At what strain along [0001] under uniaxial stress does MgAl2GeC (P3m1) get a transverse strain of 0.321 %, within 0.050 %? Calculations with r2SCAN in VASP answer that. Keep in mind that calculations could only be done for -2.4, -1.2, +1.2 and +2.4 %.

The first run, at −2.4 %, gives 0.464 %. Given that a crystal that is stretched in one direction usually shrinks across it and that the result is too high, −1.2 % is next. That run returned 0.226 %. In the end no available setting works. The target, 0.321 %, lies between the results of the neighbouring settings −2.4 % and −1.2 %, and both fall outside the tolerance. −1.2 % is closest, at 0.226 %, and a straight-line estimate between the two puts the target near −1.7 %.